For NbCrW3N5 (P3m1), which biaxial strain in the (0001) plane gives a volume per atom of 10.07 Å³ within 0.01 Å³? Calculations with PET-OMat-S in UPET answer this. The calculations cover -1.5, -1, -0.5 and 0 %. No other settings are available.

We begin at -0.5 % and get 10.14 Å³.

Current result: too high. From physics, stretching a crystal usually gives it more volume. So the search moves to -1 %. Result: 10.07 Å³. That meets the target of 10.07 Å³ within the tolerance. No further runs are needed.